# Finding a target band gap among crystals of space group C2

Here we have 10 crystals of space group C2. We want one whose band gap is 2.71 eV, give or take 0.20 eV. The runs use PBE in GPAW, one candidate at a time. The atomic positions and cells had been relaxed with PBEsol before these runs.

For each candidate we already know the mean atomic mass:

```
candidate,mean atomic mass (u)
Al3As2PO12,25.2
GePb2O6,64.8
Si3CO8,18.7
Ga2In4As5P,83.7
Ti2CuW3,118.5
NbNiSi2Ge2,58.8
Si2GeO6,25.0
ZrHfSn2Se8,94.9
KInP2O7,29.8
ScInCu2W4O16,53.3
```

For crystals of space group C2, earlier results link mean atomic mass and band gap. Where the mean atomic mass is higher, the band gap is mostly smaller. This helps us pick candidates.

First we calculate Si3CO8. Its band gap is 5.96 eV.

Too high. We need a higher mean atomic mass, so we take GePb2O6 (64.8 u). It gives 0.30 eV.

A linear estimate through the two most recent results gives a mean atomic mass of about 45.2 u. Of the candidates still available, ScInCu2W4O16 lies nearest at 53.3 u, and its result is 0.82 eV.

The value is below the target. Next comes Si2GeO6, whose mean atomic mass is lower at 25.0 u. The result is 4.80 eV.

Linear estimate puts the mean atomic mass at about 39.9 u, so KInP2O7 (29.8 u) is next. It gives 4.06 eV.

The search ends here without a match. From the results so far and the rule behind the search, the wanted crystal should have a mean atomic mass between 29.8 u and 53.3 u. No untried candidate falls in that range. The closest result was that of KInP2O7, at 4.06 eV.